At which pressure does ZrVSiGe (Pmm2) have a volume per atom of 15.008 Å³? A deviation of up to 0.050 Å³ is accepted. The search uses PBEsol calculations run in GPAW 26.7.0. No runs can be made at settings other than 0, 2.5, 5, 7.5 and 10 GPa.

At 0 GPa, the first run gives 15.994 Å³. The last result was too high. It follows from physics that pressure lowers the volume per atom. The search accordingly proceeds to 2.5 GPa. The run gives 15.722 Å³. A straight line through the last two runs reaches the target at about 9.1 GPa. The nearest available setting is 10 GPa. It gives 15.026 Å³. The tolerance is met. The search concludes with three runs in total.